To find which of 11 crystals that contain gallium has an elastic constant C11 of 284.8 GPa within 7.0 GPa, candidates are calculated one at a time with MACE-MPA-0+D3(BJ) in MACE 0.3.16.

The candidates and their formation energy, as found in earlier calculations, are as follows.

```
candidate    structure  formation energy (eV/atom)
GaCuS2            R-3m                      −0.449
GaIn3Se2S2         R3m                      −0.550
AlGa4Sb5         I-4m2                      −0.107
Ga2In3As3P2        R3m                      −0.211
Ga2SeS           P-6m2                      −0.656
GaInCu2O4        P-3m1                      −1.334
LaSc2GaO6           R3                      −3.295
YSc3GaN5           R3m                      −1.641
AlGa4P5          I-4m2                      −0.446
Lu2AlGaO6        P-6m2                      −3.294
Al2GaIn4P7         R3m                      −0.294
```

In earlier results for crystals that contain gallium, formation energy and elastic constant C11 have mostly moved in opposite directions, a higher formation energy going with a lower elastic constant C11. This helps decide which candidate to try.

1. The first candidate is AlGa4Sb5, with an elastic constant C11 of 98.7 GPa.
2. Too low, so Lu2AlGaO6 is tried next, with a lower formation energy of −3.294 eV/atom. Its result is 248.2 GPa.
3. Since the value is too low, the search turns to a lower formation energy, choosing LaSc2GaO6 (−3.295 eV/atom). It gives 280.2 GPa.

This crystal is the one that was looked for, so the search ends after three runs.